# Dependence of the minimum optical phonon frequency of Li2O (antifluorite) on biaxial strain in the (110) plane

Using PBEsol in the unnamed plane-wave code, we search for the biaxial strain in the (110) plane at which Li2O (antifluorite) has a minimum optical phonon frequency of 402 cm⁻¹, to within 3 cm⁻¹. Calculations are available only at 0, +0.8, +1.6 and +2.4 %.

At 0 %, the first calculation yields 444 cm⁻¹.

Because the first run, at the end of the range, produced a value above the target, the search continued on the only side left. The run at +1.6 % gave 403 cm⁻¹. The target of 402 cm⁻¹ is thus met within the tolerance, and the search stops here.